This entry records a search among 12 crystals that contain titanium for one with a density of 7.4 g/cm³, to within 0.1 g/cm³. Candidates are calculated one after another using MACE-MPA-0 in MACE.

The mean atomic mass is already known for every candidate and is listed below.

| candidate | structure | mean atomic mass (u) |
|---|---|---|
| TiAl | P4/mmm | 37.4 |
| Zr2TiTaSi8 | Cm | 53.0 |
| Ba2TiSnO6 | Fm-3m | 53.7 |
| TiGe3O8 | Immm | 32.8 |
| TiTa2Si6 | C222 | 64.3 |
| HfTi2WO8 | P2 | 48.8 |
| Ti3Al3C4 | P3m1 | 27.3 |
| TiNb | CsCl type | 70.4 |
| TiAlMoC | P6_3mc | 45.7 |
| HfTiSi2O8 | I-4m2 | 34.2 |
| TiAs | P6_3/mmc | 61.4 |
| TiAlCN | R3m | 25.2 |

The choice is guided by a trend seen in earlier results for crystals that contain titanium: where the mean atomic mass is higher, the density is mostly higher as well. For TiAlCN, the first candidate, the calculation gave 4.4 g/cm³. Too low. Following the rule of thumb, TiTa2Si6 was chosen next for its higher mean atomic mass of 64.3 u, and it gave 7.4 g/cm³. This identifies the crystal in question, and no further candidates were examined.